PET-OMat-S calculations in UPET are used to find the pressure that gives CdAs2O6 (P-31m) a lattice parameter a of 4.9300 Å. A result within 0.0020 Å counts as a match. Runs are available only at 0, 1.5, 3 and 6 GPa.

The search starts at 3 GPa. The result there is 4.9070 Å. So far the result is too low. Since pressure usually shortens the lattice parameters, the search moves to 0 GPa. The value there is 4.9290 Å. The search ends here, after two runs. The result is within the tolerance.